Target: a maximum zone-centre phonon frequency without LO shift of 287.7 cm⁻¹, within 10.0 cm⁻¹. Candidates: 9 crystals of space group P-43m that contain tin. Each is calculated with MACE-MPA-0 in MACE 0.3.16, one at a time.

The bulk modulus of each candidate is known from earlier calculations:

```
candidate  bulk modulus (GPa)
In7Au4Sn                54.33
Ge4SnPb3                32.13
GeSn3Pb4                28.42
In7Cu4Sn                55.28
Si3SnC4                175.50
Si3Sn5                  59.05
Zr3Ge4Sn                53.70
Sn5C3                  103.13
In7Ag4Sn                43.27
```

Among crystals of space group P-43m that contain tin, earlier results link a higher bulk modulus to a higher maximum zone-centre phonon frequency without LO shift in most cases. We use this to choose.

In7Au4Sn is calculated first. The maximum zone-centre phonon frequency without LO shift is 131.3 cm⁻¹.

To bring the value up, a crystal with a higher bulk modulus is chosen. This is Sn5C3 (103.13 GPa), which gives 502.6 cm⁻¹.

Linear estimate: a bulk modulus of about 74.89 GPa. Nearest candidate left: Si3Sn5, with 59.05 GPa. Result: 292.4 cm⁻¹.

This is the crystal sought. The search ends after three runs.